# Looking through sheets that contain germanium for a crystal of the right electron affinity

The task is to pick, from 14 sheets that contain germanium, a crystal whose electron affinity is 4.62 eV, within 0.05 eV. The electron affinity is computed with LDA in VASP 6.6.1, one candidate after another. Before these calculations, the structures had been relaxed with a different method, rev-vdW-DF2.

The table below lists the band gap of each candidate, as known from earlier calculations.

```
candidate            form  band gap (eV)
GeBi2Te4     single layer            0.9
Sc2Ge2Se5    single layer            0.9
Ge2PBr           2 layers            1.1
GeSnS3           2 layers            1.4
GeSe             2 layers            0.9
TlGeF3           2 layers            3.3
Ge2NCl           2 layers            0.9
Ge4SeS3      single layer            1.1
Ge2Bi3SbTe8  single layer            0.9
GeBiSbTe4    single layer            0.9
GePbS3           2 layers            1.8
Ge2SeS       single layer            1.2
GeSnBi4Te8       2 layers            0.5
GeSnSe2          4 layers            0.6
```

Earlier results for sheets that contain germanium suggest that a larger band gap usually goes with a smaller electron affinity, and we use that to guide the choice.

Starting with GeSe, the calculated electron affinity is 3.86 eV. That falls short, so the next candidate is GeSnBi4Te8, with a smaller band gap of 0.5 eV. Its result is 4.64 eV. This crystal matches the target within tolerance, which ends the search.